Finding a crystal with a given minimum direct gap among crystals of three elements

We searched 11 crystals of three elements for one with a minimum direct gap of 1.6 eV, within 0.1 eV, computing the minimum direct gap of each candidate in turn with r2SCAN in VASP. We took structures that had already been relaxed with r2SCAN+rVV10.

For each candidate the mean atomic mass was known beforehand, as the table shows.

```
candidate  structure  mean atomic mass (u)
Ge2OF2          C2/m                  39.9
B2PN            Amm2                  16.7
GeBi2Se4         R3m                 115.2
W2Te3S            Cm                 130.4
Ga2PN           Amm2                  46.1
W4Te7Se           Pm                 142.3
TiGeO3           R-3                  33.7
GaBN2          P-6m2                  27.1
Sc2GeTe4       I-4m2                  96.1
CdSn5S6           Pm                  74.9
GeBi2Te4         R3m                 143.0
```

In earlier results for crystals of three elements, the minimum direct gap was mostly smaller where the mean atomic mass was higher. The search uses this as a guide.

Starting with Sc2GeTe4, we obtain 0.5 eV. This is too low, so we turned to a crystal with a lower mean atomic mass: Ga2PN, whose mean atomic mass is 46.1 u, gives 0.2 eV. With Ga2PN the value moved the wrong way, so the mean atomic mass is not the only factor at work, and we carried on with the remaining candidates. Since the result is too low, we chose GaBN2, whose mean atomic mass is lower at 27.1 u, and obtained 2.6 eV. Joining the last two results by a straight line suggests a mean atomic mass of roughly 35.0 u. The closest remaining candidate is TiGeO3, at 33.7 u, which yields 1.6 eV. This is within the tolerance, so the crystal sought has been found after four runs.